For Ir (fcc), the aim is to find the pressure at which the volume per atom becomes 14.54 Å³, within 0.01 Å³. This was done with optB88-vdW, using CP2K 2026.2. Keep in mind that we can run it at 0, 2.5, 5 and 7.5 GPa, and at no other setting.

The first run was at 7.5 GPa, with a result of 14.25 Å³. The value so far is too low. Since pressure lowers the volume per atom, the next setting belongs on the side that corrects this, so I tried 2.5 GPa, which gives 14.44 Å³. The linear estimate from the two latest runs is about −0.1 GPa. At 0 GPa, the nearest setting available, the result was 14.54 Å³. This result is close enough to 14.54 Å³, so no further runs are needed. The search took three runs in total.